Which of 14 films with (11-20) faces has an ionisation energy of 5.27 eV, within 0.09 eV? This is answered by calculating the ionisation energy of one candidate at a time, with WC in SIESTA. The calculations use structures that had first been relaxed with PBEsol.

The table below lists the band gap of each candidate, taken from earlier calculations.

```
candidate,crystal structure,film,band gap (eV)
AlInO3(11-20),R3m,6.5 Å,1.66
LiNbO3(11-20),R3c,10.3 Å,3.04
InBSbP(11-20),P3m1,7.8 Å,0.83
Pb2SeS(11-20),R-3m,4.2 Å,1.66
SnGeSiC(11-20),R3m,3.7 Å,0.82
SiGe2Sn(11-20),P3m1,"8.2 Å, H-capped",1.37
GaAlAs2(11-20),P3m1,8.0 Å,1.46
AlCuO2(11-20),P6_3/mmc,5.7 Å,1.66
Ga5SbAs4(11-20),R3m,4.1 Å,1.50
CdGeN2(11-20),P3m1,4.9 Å,0.27
CdHgTeS(11-20),P3m1,6.5 Å,1.71
Mg2Zn3S5(11-20),R3m,3.9 Å,3.50
CaCd2As2(11-20),P-3m1,6.6 Å,0.31
VGaC2(11-20),P6_3mc,6.6 Å,0.50
```

Earlier results for films with (11-20) faces show that those with a larger band gap mostly have a higher ionisation energy. This guides the choice of candidates.

First, LiNbO3(11-20) is calculated. Its ionisation energy is 6.87 eV.

To bring the result down, the search picks a crystal with a smaller band gap: SiGe2Sn(11-20) (1.37 eV). It gives 4.59 eV.

By a linear estimate from the last two results, the target corresponds to a band gap near 1.87 eV. The closest remaining candidate is CdHgTeS(11-20) (1.71 eV), which yields 5.37 eV.

That is above the target. The next candidate therefore has a smaller band gap: AlInO3(11-20), at 1.66 eV, which gives 6.56 eV.

Contrary to the rule of thumb, AlInO3(11-20) moved the result away from the target. The band gap alone does not decide the outcome, and the search goes on. To bring the result down, the search picks a crystal with a smaller band gap: GaAlAs2(11-20) (1.46 eV). It gives 5.29 eV.

With this result the search is complete. It took five runs in total.